We have 11 crystals of three elements and want the one whose minimum direct gap is 1.18 eV, give or take 0.20 eV. Each candidate is calculated separately with PBEsol in ABINIT 10.8.3. Previous calculations have already provided the formation energy of all candidates, as shown here:

| candidate | structure | formation energy (eV/atom) |
|---|---|---|
| KMgF3 | cubic perovskite | -3.29 |
| Ti3GeO8 | Pmmm | -2.78 |
| ScInN2 | Pm | -0.95 |
| LiCuO | Cmme | -1.05 |
| ZrSiO4 | P-4m2 | -2.67 |
| Sc5InN6 | P-6m2 | -1.62 |
| ZnBeSe2 | R3m | -0.69 |
| Li4GeO4 | P-1 | -2.02 |
| CaSO4 | Cmcm | -2.32 |
| MgHfN2 | I4_1/amd | -1.62 |
| Si3SnC4 | Amm2 | 0.10 |

What helps in picking candidates is that, for crystals of three elements, earlier results mostly pair a higher formation energy with a smaller minimum direct gap.

The first candidate is KMgF3, and its minimum direct gap comes out at 7.40 eV.

The result is above the target, so I moved to a crystal with a higher formation energy, namely ZnBeSe2 (-0.69 eV/atom). That gives 2.24 eV.

A linear estimate from the last two results suggests a formation energy of about -0.16 eV/atom. Among those left, Si3SnC4 is closest with 0.10 eV/atom. Its result is 1.26 eV.

So this crystal is the one, found after three runs.